The aim is a crystal with a bulk modulus of 101.21 GPa, within 3.00 GPa, chosen from 13 crystals that contain indium. Candidates are calculated one by one with SevenNet-0 in SevenNet.

Here is the mean nearest-neighbour distance of each candidate, as found in earlier calculations.

```
candidate	mean nearest-neighbour distance (Å)
AlInB4As2P4 (P-4m2)	2.089
InSb (wurtzite)	2.874
ScAlIn2O4 (P-3m1)	2.118
In2CdAg5 (I4/mmm)	3.003
ScInN2 (R-3m)	2.297
In5SbAs2P2 (R3m)	2.638
Ga3In3Sb3As2P (Pm)	2.565
Y3InPN3 (P4/mmm)	2.497
In4SiO8 (C2/m)	1.987
CaInAsSe (R3m)	2.740
GaIn6Sb7 (R3m)	2.834
InNi2AgBi (P3m1)	2.647
In3TlN4 (P3m1)	2.195
```

For crystals that contain indium, I know from earlier results that the bulk modulus mostly falls as the mean nearest-neighbour distance rises. Where I need a lower bulk modulus, I pick a candidate whose mean nearest-neighbour distance is larger.

Starting with InNi2AgBi, I get 87.27 GPa. That is too low, so I turn to a crystal with a smaller mean nearest-neighbour distance: Ga3In3Sb3As2P, at 2.565 Å. It gives 41.97 GPa. This goes against the rule of thumb: Ga3In3Sb3As2P takes me further from the target. So the mean nearest-neighbour distance is not the whole story, and I keep going. Since the value lies below the target, I choose a crystal with a smaller mean nearest-neighbour distance. This is ScAlIn2O4 (2.118 Å), which gives 96.50 GPa. A straight line through the last two results puts the target at a mean nearest-neighbour distance of about 2.079 Å. Of the crystals left, AlInB4As2P4 comes nearest, at 2.089 Å, and it gives 101.56 GPa. That meets the target 101.21 GPa within the tolerance, so the search ends with this crystal.